**Choosing the biaxial strain in the (111) plane for a set mean nearest-neighbour distance in GaIn4CuS8 (F-43m)**

This search looks for the biaxial strain in the (111) plane that gives GaIn4CuS8 (F-43m) a mean nearest-neighbour distance of 2.4056 Å ± 0.0020 Å. The runs are made with PBE in VASP. Results can be obtained at -2, -1, 0, +1 and +2 % only.

The first run is at 0 % and gives 2.4280 Å. So far the value is too high. It is known that stretching a crystal usually moves its atoms apart. This points to -2 % as the next setting. The result is 2.4048 Å.

This matches the target of 2.4056 Å within the tolerance. The search stops here. The runs, interpolated, place exactly 2.4056 Å near -1.93 %.